The task is to find, among 9 crystals that contain tellurium, one with a density of 5.9 g/cm³ within 0.1 g/cm³. The density is calculated with r2SCAN in the unnamed code, candidate by candidate. The candidates and their known mean atomic masses are listed below.

| candidate | structure | mean atomic mass (u) |
|---|---|---|
| Ga2Ag2TeSe3 | Fmm2 | 90 |
| Li2Al3AgTe6 | P31m | 81 |
| MgCd5Te6 | Pm | 113 |
| GaInTe2 | I4/mcm | 110 |
| Zn4Cd2Te2SeS3 | Cm | 76 |
| Cd2Hg3Te3Se2 | Cm | 137 |
| CdPbTe2 | R-3m | 144 |
| Hg3TeS2 | P3m1 | 132 |
| CdPbTe2 | Pmc2_1 | 144 |

Earlier results for crystals that contain tellurium show that those with a higher mean atomic mass mostly have a higher density. This guides the choice. CdPbTe2 (R-3m) comes first and gives 7.6 g/cm³. Since the value is too high, we pick Ga2Ag2TeSe3, whose mean atomic mass is lower at 90 u. The result is 5.7 g/cm³. Below target. The next candidate, GaInTe2, has a higher mean atomic mass of 110 u and gives 5.9 g/cm³. This crystal fits the target within tolerance, so the search stops here.